The task is to find the biaxial strain in the (010) plane that gives MgGeN2 (P2_1/c) a band gap of 2.183 eV, to within 0.010 eV. The band gap is calculated with RPBE in VASP 6.6.1. Calculations can be run only at the settings -2, -1, 0, +1 and +2 %.

A first calculation at 0 % gives 2.136 eV. The result lies below the target. A single run cannot reveal the trend, so the next run is at -1 %. The value there is 2.189 eV. The tolerance is satisfied. The search therefore ends. By interpolation, a value of precisely 2.183 eV corresponds to about -0.89 %.